We have 9 crystals of two elements and want one with a band gap of 0.81 eV, give or take 0.10 eV. The band gap is calculated with HSE03, using VASP 6.6.1, for one crystal at a time. Keep in mind that the structures were not relaxed with the same method: the relaxation was done with PBEsol. We do know one thing in advance: the mean atomic mass of each candidate, listed below.

```
candidate           mean atomic mass (u)
In2O (Pn-3m)                       81.88
ZnTe (rock salt)                   96.49
NaAs (P2_12_12_1)                  48.96
PdAs2 (Pa-3)                       85.42
TiO2 (Pbca)                        26.62
CuI (zinc blende)                  95.22
SiO2 (I-42d)                       20.03
CdO (zinc blende)                  64.20
PtSe (zinc blende)                137.03
```

Earlier results for crystals of two elements show that those with a higher mean atomic mass mostly have a smaller band gap. We use this to guide the choice.

We start with TiO2. Its band gap is 3.51 eV.

The result is above the target, so the next candidate should have a higher mean atomic mass. We take CdO, whose mean atomic mass is 64.20 u, and get 0.78 eV.

That is within the tolerance, so this crystal is the one we wanted.